The aim is to find which of 11 crystals of space group Cmmm has a density of states near the Fermi level of 0.9 states/eV per atom, to within 0.1 states/eV per atom. The density of states near the Fermi level is calculated for one candidate at a time with rev-vdW-DF2 in VASP.

Earlier calculations give the following values of mean nearest-neighbour distance for the candidates.

| candidate | mean nearest-neighbour distance (Å) |
|---|---|
| LiFeH4 | 1.640 |
| Ta5Mo | 2.800 |
| AlAuH4 | 1.632 |
| CdHgH2F2 | 2.095 |
| FeAgH4 | 1.708 |
| GaAuH4 | 1.609 |
| NbWO4 | 2.004 |
| NaFeH4 | 1.701 |
| TlAuH4 | 1.873 |
| Nb3Au | 2.804 |
| Nb3Cu | 2.717 |

For crystals of space group Cmmm, previous results indicate that the density of states near the Fermi level is mostly higher where the mean nearest-neighbour distance is larger, and the search makes use of this.

The search starts with Ta5Mo, which gives 1.1 states/eV per atom. The result lies above the target. The next choice, Nb3Cu, has a smaller mean nearest-neighbour distance of 2.717 Å and gives 0.8 states/eV per atom. This crystal is therefore the one being looked for.